### Which of the crystals of space group P3m1 that contain oxygen has the target bulk modulus?

This search covers 14 crystals of space group P3m1 that contain oxygen. The goal is a bulk modulus of 68 GPa within 8 GPa, and we calculate candidates one at a time using PBEsol in the unnamed code. We already have the volume per atom for all candidates from earlier calculations. Here they are:

| candidate | volume per atom (Å³) |
|---|---|
| HfMoCO | 11.173 |
| AlGaCO | 11.858 |
| AlInCO | 14.139 |
| Ba2Sr3Ta2Nb2O15 | 13.529 |
| MgZnCuO3 | 11.585 |
| Rb2KTa2NbO9 | 13.016 |
| Sr3ZrTiRuO9 | 12.521 |
| TaMoCO | 10.704 |
| NbVCO | 9.860 |
| Mg2ZnCdO4 | 12.851 |
| Rb2KNb3O9 | 13.221 |
| MgZnHgO3 | 13.356 |
| Cd2H2BrClO2 | 15.384 |
| ZnCdO2 | 13.807 |

For crystals of space group P3m1 that contain oxygen, earlier calculations suggest that the volume per atom and the bulk modulus tend to move in opposite directions: a larger volume per atom mostly means a lower bulk modulus. That guides which candidate to try.

To start, we calculate TaMoCO and get 272 GPa. The result is too high, so the next volume per atom should be larger. Cd2H2BrClO2 has 15.384 Å³. It gives 41 GPa. A straight line through the last two results puts the target at a volume per atom of about 14.837 Å³. Of the candidates left, AlInCO comes nearest (14.139 Å³), and it gives 116 GPa. The search stops here without a match. Going by the results so far and the rule that guided the search, the crystal we are after should have a volume per atom between 14.139 Å³ and 15.384 Å³, but none of the candidates not yet tried falls in that range. The closest result came from Cd2H2BrClO2, at 41 GPa. This took three runs in total.